# Pressure and the minimum direct gap of CaSe (rock salt)

Calculations with PBEsol in Quantum ESPRESSO are used to determine the pressure at which CaSe (rock salt) has a minimum direct gap of 2.81 eV, within 0.01 eV. Calculations are available only at 0, 1, 2 and 4 GPa, so the question can be answered only for these settings.

The search begins at 0 GPa, where the result is 2.84 eV.

Because the opening run at the extreme end of the range already produced a value above the target, the search could move in one direction only. At 1 GPa the result was 2.81 eV. In total two runs were needed, as this result falls within the tolerance.